Among 9 crystals that contain nickel, which one has a bulk modulus of 200.3 GPa (within 3.0 GPa)? We compute candidates singly with r2SCAN in VASP 6.6.1. The table below lists the volume per atom for each candidate, taken from earlier calculations.

```
candidate   structure  volume per atom (Å³)
NiGe2        fluorite                  15.3
Ni3Au      Cu3Au type                  12.3
Ni3Sn      Cu3Au type                  12.6
Ni3Ge      Cu3Au type                  11.1
AlGaNi2       Heusler                  11.8
NiAu3      Cu3Au type                  15.8
Ni3Si      Cu3Au type                  10.4
Al2NiRu       Heusler                  12.5
NiB              Cmcm                   7.9
```

Earlier results for crystals that contain nickel show that those with a larger volume per atom mostly have a lower bulk modulus. We use this to guide the choice.

Ni3Si comes first. Its bulk modulus is 236.8 GPa.

The value lies above the target, so the next candidate has a larger volume per atom: Al2NiRu at 12.5 Å³, giving 199.9 GPa.

This meets the target 200.3 GPa, so this crystal is the one we look for. The search ends after two runs.